Candidates are 12 point defects in crystals that contain tellurium. Want change in volume per atom at 0.55 %, within 0.06 %. MACE-MPA-0 in MACE, one at a time.

Known from earlier runs: the distance to the site's neighbours of each candidate. See the table.

```
candidate    crystal structure                                                                defect  mean distance to neighbours (Å)
Cu2HgSnTe4               I-42m                                            Sb-doped, cell of 32 atoms                             2.94
Cd4TeS3                   R-3m                                            In-doped, cell of 32 atoms                             2.75
In2CdTe4                   I-4                                            Sb-doped, cell of 35 atoms                             3.04
ZnCdTe2                   P3m1  Al-doped, +1.5% biaxial strain in the (0001) plane, cell of 36 atoms                             2.69
GaIn2Te3                 P-3m1                                                                25% Sn                             3.16
Zn5TeSe2S2               I-4m2                                                                10% Al                             2.31
ZnCd6Te7                    Cm                                                              8.33% In                             2.88
Hg2TeS                   P-4m2                     12.5% Br, −0.5% biaxial strain in the (001) plane                             3.09
AgSbTe2                   R-3m                                            Pb-doped, cell of 28 atoms                             3.18
MgZnCd2TeS3                 Pm                                            In-doped, cell of 32 atoms                             2.60
In2CuAgTe4                 I-4                                            Ti-doped, cell of 32 atoms                             2.70
Cd4Te2SeS                  R3m                                            Br-doped, cell of 32 atoms                             3.01
```

Earlier results on point defects in crystals that contain tellurium: distance to the site's neighbours and change in volume per atom mostly rise together. A larger distance to the site's neighbours usually means a larger change in volume per atom. This guides which candidate to try. In-doped Cd4TeS3 first. Result: 0.43 %. Under target, so larger distance to the site's neighbours next. Candidate ZnCd6Te7 with 8.33% In, distance to the site's neighbours 2.88 Å. Result: 0.54 %. This is the one. We stop here.